Which of the 9 films that contain chlorine has a work function of 3.2 eV, within 0.1 eV, is found by calculating candidates in turn with PBE in VASP.

Previous calculations provide the mean nearest-neighbour distance of all candidates. They are collected in the following table.

```
candidate         crystal structure                               film  mean nearest-neighbour distance (Å)
Ge4Cl(0001)                       –  13 Å, H-capped, Cl at the surface                               2.3622
Cs2TaCl6(111)                 Fm-3m                             18.4 Å                               2.7114
V2Cl(001)                      C222                             23.0 Å                               2.3940
Cd2P3Cl(001)                   C2/c                             15.1 Å                               2.4120
Pd3Te4Cl2(10-10)                  –            11 Å, Cl at the surface                               2.6198
Ni3P2Cl2(010)                  C2/m                              7.9 Å                               2.1937
Ni4As2ICl(11-20)                  –             8 Å, Cl at the surface                               2.3389
Sn2SbCl(11-20)                 R-3m                              6.7 Å                               2.9446
Cs2WCl6(111)                  Fm-3m                              6.1 Å                               2.6663
```

In earlier results for films that contain chlorine, the mean nearest-neighbour distance and the work function mostly move in opposite directions: a larger mean nearest-neighbour distance, a smaller work function. This trend guides the search among the candidates. We start with Ni3P2Cl2(010). The result is 5.4 eV. The last result is too high, so the next candidate has a larger mean nearest-neighbour distance: Cs2TaCl6(111), with 2.7114 Å. It gives 3.2 eV. The result is within the tolerance, so this is the crystal that was looked for.